## Dependence of the mean nearest-neighbour distance of Zn2Cu3 (R-3m) on biaxial strain in the (0001) plane

The aim is the biaxial strain in the (0001) plane giving Zn2Cu3 (R-3m) a mean nearest-neighbour distance of 2.5781 Å, within 0.0010 Å, found by PBE calculations in VASP. The computed data cover only the settings 0, +1.5, +3 and +4.5 %.

A first calculation at +4.5 % yields 2.5693 Å. The next run uses +3 % and gives 2.5749 Å. It lies on the only remaining side, because the first run, at an extreme setting, was too low. A linear estimate places the target at about +2.1 %. The run at the nearest setting, +1.5 %, yields 2.5809 Å. The search finds no suitable setting. Results for +1.5 % and +3 %, which are neighbours, bracket 2.5781 Å without either falling within the tolerance. Interpolating linearly between them gives about +2.2 %, while the closest actual setting is +1.5 %, at 2.5809 Å.